At which pressure does the minimum direct gap of ZrHf2O6 (P-3m1) come to 3.79 eV, within 0.01 eV? We answer this with optB88-vdW calculations in SIESTA. The structures used here come from a relaxation with PBEsol. We can run the calculation at 0, 2.5, 5 and 10 GPa, and at no other setting.

A run at 0 GPa comes first. It returns 3.73 eV.
An extreme setting was tried first. The value there is too low. Only one direction is left open. Setting 5 GPa is run next. It yields 3.79 eV.
The target of 3.79 eV is met within the tolerance. The search stops here.